## Search over biaxial strain in the (0001) plane for a specified minimum direct gap of Ga2In2Se3S (P3m1)

The question is at which biaxial strain in the (0001) plane the minimum direct gap of Ga2In2Se3S (P3m1) reaches 1.00 eV, within 0.04 eV. Calculations with PBE+D3(BJ) in VASP 6.6.1 are used to answer it. It should be recorded that runs were possible at -2.4, -1.2, 0, +1.2 and +2.4 % and at no other settings.

The initial run at 0 % returned 0.60 eV. The value falls short of the target, and one run alone does not indicate the direction. A second run at +2.4 % gave 0.30 eV. The last two results, joined by a straight line, indicate roughly -3.2 %. At -2.4 %, the closest setting, the result was 1.02 eV. The target is thus met within the tolerance, and the search concludes.

All runs mentioned so far are summarised below, in the order they were made.

| strain (%) | minimum direct gap (eV) |
|---|---|
| 0 | 0.60 |
| 2.4 | 0.30 |
| -2.4 | 1.02 |